We search 13 crystals of space group Cm for a minimum direct gap of 1.544 eV, within 0.100 eV, calculating one candidate at a time with PBEsol in GPAW 26.7.0. We know the formation energy of every candidate from earlier calculations. The table shows them.

```
candidate    formation energy (eV/atom)
CdZnS2                          -0.7243
Ge5Te4S                         -0.1311
MgZnCd2Se4                      -0.7373
Ag2HgSiTe3S                     -0.1324
Sr4IBr7                         -2.2149
Al4AsP3                         -0.5369
Mg3In2GeO8                      -2.1344
Zn2GeO3                         -1.2694
TaAl2SbO8                       -2.5027
In4AsP3                         -0.2077
HfTi2Pb3O9                      -2.4219
Mg2Zn3O5                        -1.9278
NaPTeH2O3                       -1.3522
```

We lean on a trend from earlier results. In crystals of space group Cm, the ones with a higher formation energy mostly show a smaller minimum direct gap, and that tells us where to look.

The first candidate is HfTi2Pb3O9, which gives 2.450 eV. The result is above the target, so we go for a higher formation energy. With Mg2Zn3O5, at -1.9278 eV/atom, we get 1.501 eV. That is the one we want, so we stop the search after two runs.